A crystal with a set defect formation energy among scandium vacancies

Which of 15 scandium vacancies has a defect formation energy of 2.794 eV, within 0.300 eV? The defect formation energy is calculated for one candidate at a time, with r2SCAN in the unnamed plane-wave code.

Known outward shifts of the neighbours from earlier calculations, listed by candidate:

| candidate | crystal structure | defect | mean outward shift of neighbours (Å) |
|---|---|---|---|
| Sc3TiN4 | Pm-3m | Sc vacancy, cell of 31 atoms | 0.08 |
| Sc4Co7Ge6 | Im-3m | Sc vacancy, cell of 33 atoms | -0.07 |
| Y2Sc3N5 | R-3m | Sc vacancy (site 2 of 2), cell of 39 atoms | 0.15 |
| YSc4N5 | C2/m | Sc vacancy (site 2 of 2), cell of 49 atoms | 0.17 |
| Sc3Al2GaN6 | R3 | Sc vacancy, cell of 23 atoms | 0.02 |
| Sc7P3 | P6_3mc | Sc vacancy (site 1 of 3), cell of 39 atoms | 0.03 |
| Sc2InN3 | P-3m1 | Sc vacancy, +3% biaxial strain in the (0001) plane, cell of 23 atoms | 0.14 |
| Sc3AlGaN5 | Cm | Sc vacancy (site 3 of 3), cell of 29 atoms | 0.10 |
| ThSc3As4 | Pm-3m | Sc vacancy, cell of 31 atoms | 0.10 |
| ScZrGa2Ge2 | Amm2 | Sc vacancy, cell of 35 atoms | -0.10 |
| ScInN2 | Cm | Sc vacancy (site 2 of 3), cell of 35 atoms | 0.24 |
| BaSc4Si3 | P4/mmm | Sc vacancy, cell of 31 atoms | -0.06 |
| YSc2InN4 | I-4m2 | Sc vacancy (site 1 of 2), −0.75% biaxial strain in the (001) plane, cell of 39 atoms | 0.21 |
| Sc3GeN2 | P6_3/mmc | Sc vacancy (6-fold site), cell of 35 atoms | 0.16 |
| Sc3GaO6 | R-3 | Sc vacancy (site 1 of 2), cell of 39 atoms | 0.10 |

Known trend for scandium vacancies: outward shift of the neighbours and defect formation energy mostly rise together. The choice of candidates follows this. The first candidate is the Sc vacancy in Sc3GaO6. Its defect formation energy comes out as 15.040 eV. Too high. So the next pick has a smaller outward shift of the neighbours. The Sc vacancy in Sc4Co7Ge6, with -0.07 Å, gives 4.234 eV. By a straight line through the last two points, the target lies at an outward shift of the neighbours of about -0.09 Å. The next pick is the Sc vacancy in ScZrGa2Ge2 (-0.10 Å), which gives 2.773 eV. This is the crystal that was looked for. The search ends here.